Target: reflectance at 589 nm of 15.82 % (tolerance 0.40 %). Candidates: 12 crystals of three elements. Method: r2SCAN, VASP, one candidate per run.

Earlier calculations give the following minimum direct gap for each candidate.

| candidate | minimum direct gap (eV) |
|---|---|
| AgNbO3 (P4mm) | 2.060 |
| Nb2MoO8 (Cmm2) | 2.043 |
| CaHF (P4/nmm) | 3.104 |
| GeSnO3 (cubic perovskite) | 2.737 |
| CsPbI3 (Cmcm) | 2.804 |
| NaNbO3 (P4mm) | 3.056 |
| LiNbO3 (P4mm) | 3.112 |
| AlCuS2 (P6_3/mmc) | 1.977 |
| YCuS2 (P-4m2) | 1.942 |
| AlAgS2 (Amm2) | 0.584 |
| Ba3PbO4 (Amm2) | 2.827 |
| Ta2ZnO6 (P4_2/mnm) | 3.392 |

In earlier results for crystals of three elements, minimum direct gap and reflectance at 589 nm mostly move in opposite directions: a larger minimum direct gap means a lower reflectance at 589 nm. This informs which candidate is tried. Candidate 1: AgNbO3, result 21.59 %. The result exceeds the target. The next choice, Ba3PbO4, has a larger minimum direct gap of 2.827 eV and gives 16.37 %. The value is too high. NaNbO3, whose minimum direct gap is larger at 3.056 eV, is calculated next and gives 15.94 %. This is the crystal being searched for, and the search ends.